Screening crystals of two elements for a target band gap

Among 14 crystals of two elements, we seek one with a band gap of 10.1 eV (within 0.4 eV). Candidates are calculated singly, with HSE06 in PySCF 2.15.1, until one meets this. All structures had first been relaxed with LDA, and the calculations were then done on them. The mean atomic mass of each candidate is known already. The values are these:

```
candidate    structure  mean atomic mass (u)
InAs          wurtzite                  94.9
SiSn              R-3m                  73.4
AlAs       zinc blende                  51.0
BP         zinc blende                  20.9
Si3Sn             R-3m                  50.7
SiGe3             C2/m                  61.5
LiF           wurtzite                  13.0
InSb       zinc blende                 118.3
LiF        zinc blende                  13.0
Cu2O             Pn-3m                  47.7
Cu2Se            Pn-3m                  68.7
SnO2             Fd-3m                  50.2
SnS2             I-42d                  60.9
GaN           wurtzite                  41.9
```

Earlier results for crystals of two elements show that those with a higher mean atomic mass mostly have a smaller band gap. This guides the choice of the next candidate. First, SiGe3 is calculated, giving 1.0 eV. The result is below the target. We therefore move to a lower mean atomic mass and take LiF (wurtzite) (13.0 u), which gives 10.2 eV. This crystal meets the requirement, and the search is complete.